Finding a target maximum zone-centre phonon frequency without LO shift among crystals that contain barium

Which of 13 crystals that contain barium has a maximum zone-centre phonon frequency without LO shift of 534.84 cm⁻¹, within 20.00 cm⁻¹? This is answered by calculating the maximum zone-centre phonon frequency without LO shift of one candidate at a time, with SevenNet-0 in SevenNet.

Previous calculations provide the bulk modulus of each candidate. They are summarised in the table below.

| candidate | structure | bulk modulus (GPa) |
|---|---|---|
| BaLuAl4Ge4 | P2/m | 56.1 |
| Ba2ZnS3 | P-6 | 24.9 |
| BaSr2Nb3O9 | P4/mmm | 170.3 |
| Ba3ZrHf2O9 | P4/mmm | 159.0 |
| BaSrAl8 | Cmmm | 47.0 |
| Ba2NbO4 | I4/mmm | 82.9 |
| Ba2ScBiO6 | P4/mmm | 108.5 |
| BaSnO3 | cubic perovskite | 135.1 |
| BaAlGaH2O3 | P-62c | 77.0 |
| BaSrTiSnO6 | Pmmm | 152.6 |
| BaNb2PbO6 | P4/mmm | 161.8 |
| BaHf2PbO6 | Amm2 | 144.3 |
| BaPdS2 | Imma | 56.6 |

Among crystals that contain barium, earlier results suggest that a higher bulk modulus mostly goes with a higher maximum zone-centre phonon frequency without LO shift. The search uses this to choose the next candidate. The search starts with BaSr2Nb3O9, whose maximum zone-centre phonon frequency without LO shift turns out to be 596.59 cm⁻¹. That is above the target. The next candidate therefore has a lower bulk modulus: Ba3ZrHf2O9, at 159.0 GPa, which gives 716.70 cm⁻¹. Ba3ZrHf2O9 did not follow the rule of thumb: its result lies further from the target. The bulk modulus is therefore not all that matters. The search goes on. To bring the result down, the search picks a crystal with a lower bulk modulus: Ba2ScBiO6 (108.5 GPa). It gives 528.11 cm⁻¹. The search stops here, since this crystal is the one that was looked for.